Which of the 13 crystals of space group P-6m2 has a bulk modulus of 164 GPa, to within 10 GPa? Calculations with SevenNet-0 in SevenNet answer this, taking one candidate at a time.

Earlier calculations give the following values of volume per atom for the candidates.

<table>
<tr><th>candidate</th><th>volume per atom (Å³)</th></tr>
<tr><td>NbCo6Mo</td><td>11.85</td></tr>
<tr><td>HfNbMoC</td><td>15.70</td></tr>
<tr><td>Ta3Nb2N5</td><td>11.01</td></tr>
<tr><td>NbIr6Mo</td><td>15.01</td></tr>
<tr><td>KMg4AsO3</td><td>19.29</td></tr>
<tr><td>VMnZnAl9</td><td>15.52</td></tr>
<tr><td>Co3Pd</td><td>12.32</td></tr>
<tr><td>NbRh6Mo</td><td>14.72</td></tr>
<tr><td>Mn2BiSb</td><td>21.82</td></tr>
<tr><td>NaAuHg</td><td>23.20</td></tr>
<tr><td>Y2GaInO6</td><td>13.74</td></tr>
<tr><td>Ta3W2N5</td><td>10.67</td></tr>
<tr><td>TiV2CN2</td><td>9.47</td></tr>
</table>

Earlier results for crystals of space group P-6m2 show that those with a larger volume per atom mostly have a lower bulk modulus. This guides the choice of the next candidate.

1. The first candidate is Ta3Nb2N5, with a bulk modulus of 333 GPa.
2. The result exceeds the target. The next candidate has a larger volume per atom: KMg4AsO3 (19.29 Å³), giving 47 GPa.
3. From a straight line through the two latest results, the volume per atom sought is about 15.90 Å³, so HfNbMoC, whose volume per atom of 15.70 Å³ is nearest among those remaining, is calculated next. It gives 164 GPa.

This crystal is the one sought, and the search ends after three runs.